Calculations with SCAN in VASP serve to find the pressure that brings the minimum direct gap of CaLi2SiO4 (I-42m) to 6.805 eV, to within 0.030 eV. Structural relaxation preceded these calculations and used PBEsol. Calculations are available only at 0, 2.5, 5, 7.5 and 10 GPa, so the answer must be chosen from these settings.

The first run, at 0 GPa, gives 6.623 eV. A value below the target at the extreme first setting leaves only the settings on one side. Of these, 2.5 GPa comes next and yields 6.804 eV. With this result inside the tolerance, the search stops.